# Finding the right share of La replaced by Y for a chosen density in LaAlO3 (cubic perovskite)

Calculations with r2SCAN+D3(BJ)-ATM, run in the unnamed plane-wave code, are used here to find the share of La replaced by Y that brings the density of LaAlO3 (cubic perovskite) to 6.0 g/cm³ within 0.1 g/cm³. Not every setting is open to calculation. Runs can be carried out at 0, 25, 50, 75 and 100 % only.

A first calculation is made at 100 %. It returns 5.5 g/cm³. A shortfall at the very edge of the range tells us where not to look. The search therefore continues on the one remaining side with 50 %, which returns 6.1 g/cm³. That is within the tolerance, so the search ends after two runs. Strictly, interpolation between the runs suggests 6.0 g/cm³ is hit at about 58.3 %.